**Finding the share of Sc replaced by Ni that gives ScAl (CsCl type) a target density**

At what share of Sc replaced by Ni does the density of ScAl (CsCl type) come to 3.22 g/cm³, within 0.10 g/cm³? To find out, we ran PBEsol calculations in VASP 6.6.1 at several settings. Because runs can only be done at 0, 33.3, 66.7 and 100 %, the question has to be settled at one of these settings.

A first run at 100 % comes out at 6.07 g/cm³. The first run used the setting at the very end of the range, and its result came out too high. That leaves only the settings on one side of it, so the next run used 33.3 %, which gave 3.91 g/cm³.

Drawing a straight line through the last two results puts the target near 12 %, so we run at 0 %, the closest setting available, and get 3.19 g/cm³. With that, the result sits within the tolerance of the target, and the search closes after three runs.

The table below lists every run described above, in the order they were carried out.

| share replaced (%) | density (g/cm³) |
|---|---|
| 100 | 6.07 |
| 33.3 | 3.91 |
| 0 | 3.19 |